This search asks at which biaxial strain in the (0001) plane Hf2MoCN2 (P3m1) reaches a density of 12.134 g/cm³, within 0.010 g/cm³. VASP 6.6.1 with PBE+rVV10L supplies the values. Only the settings -1.5, -1, -0.5 and 0 % are available for a run, and the search stays within them.

The search begins at 0 %, which gives 11.996 g/cm³. So far the value is too low. We know that stretching a crystal usually lowers its density. This points to −0.5 % as the next setting, and it yields 12.065 g/cm³. Drawing a straight line through the last two results, we expect the target at about −1.00 %. The closest setting we can use is −1 %, which yields 12.134 g/cm³. The result falls within the tolerance, which completes the search.

The table lists each of these runs in turn, from first to last.

```
strain (%)  density (g/cm³)
0                    11.996
−0.5                 12.065
−1                   12.134
```